The question was which of 10 crystals that contain carbon had an effective electron mass of 0.652 mₑ, within 0.050 mₑ. We calculated the effective electron mass one candidate at a time, with PBEsol in GPAW 26.7.0.

From earlier calculations we already had the band gap of each candidate, listed below.

| candidate | structure | band gap (eV) |
|---|---|---|
| Sc2CS | R3m | 0.70 |
| Si4GeC | P-1 | 0.34 |
| Li4AlGa3C4 | P-43m | 1.07 |
| Mg2Ge2SeC2S | Fmm2 | 0.41 |
| ZnCdC4S4N4 | I-4 | 3.53 |
| ZnAg2C4S4N4 | C2/c | 3.00 |
| SnC2O6 | C2 | 2.70 |
| Si7PbC8 | F-43m | 1.46 |
| SiCO4 | P2_1 | 6.30 |
| Sr2Li2TeC | Pmn2_1 | 0.59 |

Among crystals that contain carbon, earlier results showed a larger band gap mostly going with a larger effective electron mass, and that guided which candidate we picked.

We picked Li4AlGa3C4 to start with, and it came out at 0.383 mₑ.

Since the result was below the target, we moved to a larger band gap and took Si7PbC8 (1.46 eV), which gave 0.512 mₑ.

With the result below the target, we chose SnC2O6, which had a larger band gap at 2.70 eV, and got 0.664 mₑ.

This was the crystal we wanted, so we stopped there.